Screening films that contain niobium for a target value of the ionisation energy

From 13 films that contain niobium, a crystal is to be identified whose ionisation energy is 7.93 eV, within 0.10 eV. The ionisation energy is obtained one candidate at a time from HSE06@PBE calculations in GPAW. Before these calculations, the structures were relaxed with PBEsol.

Earlier calculations provide the band gap for every candidate, as shown below.

| candidate | crystal structure | film | band gap (eV) |
|---|---|---|---|
| TaNbO5(010) | P2_1/m | 7.7 Å | 4.3 |
| LuNbO4(001) | P2/c | 10.4 Å | 5.4 |
| NbBO4(110) | I4_1/amd | 8.8 Å | 4.8 |
| NaNbO3(10-11) | R-3 | 17.7 Å | 5.8 |
| LiNbS3(11-20) | R-3 | 9.2 Å | 1.8 |
| Nb2SeCO2(100) | P2_1 | 10.9 Å | 1.6 |
| NbNO(100) | I4_1md | 7.8 Å | 2.9 |
| MgTaNbO6(100) | P-42_1m | 4.7 Å | 5.1 |
| YNbSN2(11-20) | P-6m2 | 5.5 Å | 2.1 |
| Ba2YNbO6(110) | Fm-3m | 11.9 Å | 4.0 |
| LiNbO3(0001) | R-3 | 14.2 Å | 5.9 |
| YNbO4(100) | P2_1 | 15.3 Å | 4.5 |
| Nb2O5(010) | Pmmn | 6.4 Å | 3.7 |

Among films that contain niobium, a larger band gap has in earlier results mostly gone with a higher ionisation energy, and the search is guided accordingly.

1. The first candidate is LuNbO4(001), whose ionisation energy comes out as 8.52 eV.
2. The result lies above the target. The next choice is therefore YNbO4(100), whose band gap of 4.5 eV is smaller. Its result is 7.99 eV.

This crystal therefore satisfies the condition, and the search ends after two runs.